Search for the pressure that gives CaMgCuO3 (Imm2) a target mean nearest-neighbour distance

The question is at which pressure the mean nearest-neighbour distance of CaMgCuO3 (Imm2) reaches 1.9651 Å, within 0.0020 Å. Calculations with MACE-MPA-0 in MACE answer it. Runs are possible only at the following settings: 0, 4, 8 and 12 GPa.

The search starts at 8 GPa. The result is 1.9766 Å.

The last result was too high. It follows from physics that pressure usually brings the atoms closer together. The search accordingly proceeds to 12 GPa. The run gives 1.9652 Å.

This lies within the tolerance. The search ends after two runs.